Searching crystals of three elements for a wanted minimum optical phonon frequency

Goal: find a crystal among 10 crystals of three elements with a minimum optical phonon frequency of 90 cm⁻¹ ± 3 cm⁻¹. Each candidate gets its own LDA run in CP2K 2026.2. For each candidate, the mean nearest-neighbour distance from earlier calculations is as follows.

| candidate | structure | mean nearest-neighbour distance (Å) |
|---|---|---|
| AlIn2Bi3 | P3m1 | 2.79 |
| GaInS3 | R32 | 2.46 |
| GeSn2Se6 | P-31m | 2.60 |
| Al2InSb3 | P3m1 | 2.66 |
| AlBAs2 | R3m | 2.16 |
| YAlO3 | Imma | 1.93 |
| Hg4Te3Se | P-4m2 | 2.75 |
| ZnCdTe2 | P-4m2 | 2.67 |
| InBSb2 | P-4m2 | 2.45 |
| GaIn2Bi3 | I-4m2 | 2.80 |

The choice leans on earlier results for crystals of three elements, where a larger mean nearest-neighbour distance has mostly meant a lower minimum optical phonon frequency. I started with Al2InSb3, which gives a minimum optical phonon frequency of 37 cm⁻¹. Too low. Going to a smaller mean nearest-neighbour distance, I picked AlBAs2 (2.16 Å), which gives 89 cm⁻¹. That is the one. Finished after two runs.